## Locating the biaxial strain in the (010) plane at which AgHgAsS3 (Cc) attains a prescribed minimum direct gap

For AgHgAsS3 (Cc), the aim is to find the biaxial strain in the (010) plane at which the minimum direct gap comes to 1.620 eV within 0.010 eV. Calculations with r2SCAN, carried out in VASP, settle the matter. At our disposal are runs at the settings -1.6, -0.8, 0, +0.8 and +1.6 % and at no others, and it is within this set that the answer has to be found.

Starting at 0 %, one obtains 1.556 eV.

As the result is too low and one run is not enough to tell the direction, we try +1.6 % next, which gives 1.678 eV.

The last two runs, joined by a straight line, suggest that the target is reached at about +0.84 %. We therefore take +0.8 %, the nearest setting, and obtain 1.617 eV.

The value is within the tolerance, so the search stops at this point.